At which strain along [1-100] under uniaxial stress does CsCu3S2 (P-3m1) attain a band gap of 1.601 eV, to within 0.007 eV? This was determined from WC calculations performed with GPAW. The structures entering these calculations had been optimized with PBE. Calculations are available only at the following settings: -4.5, -3, -1.5 and 0 %.

We began at 0 %, which yields 1.702 eV. The first run used the extreme setting and returned a value that was too high. This left settings on a single side of it, of which -1.5 % was tried next. The result was 1.660 eV.

A linear estimate from the last two results places the target near -3.6 %. At the closest available setting, -3 %, we obtain 1.621 eV. Since the last step was in the correct direction but insufficient, we continued to -4.5 %, which gives 1.585 eV. Neither -4.5 % nor -3 %, although adjacent and bracketing the target of 1.601 eV, yields a result within the tolerance. The closest is obtained with -4.5 %, at 1.585 eV. A linear estimate between the two results gives about -3.8 % for the point at which the target would be met.